The question was at which biaxial strain in the (100) plane the band gap of Zr2N2O (I4/mmm) reached 3.479 eV, within 0.010 eV. We answered it with GLLB-SC calculations in GPAW 26.7.0. We did not relax the structures here. That had been done earlier with PBEsol. Runs were possible only at 0, +1, +2 and +3 %.

The search began at 0 %, which gave 3.397 eV. The first run sat at the edge of the available settings, and its value came out too low. That left one side to search. +2 % came next and gave 3.590 eV.

From the last two runs, a straight line gave about +0.8 %. We took +1 %, the closest available. It gave 3.480 eV. This lay within the tolerance of the target, so we stopped.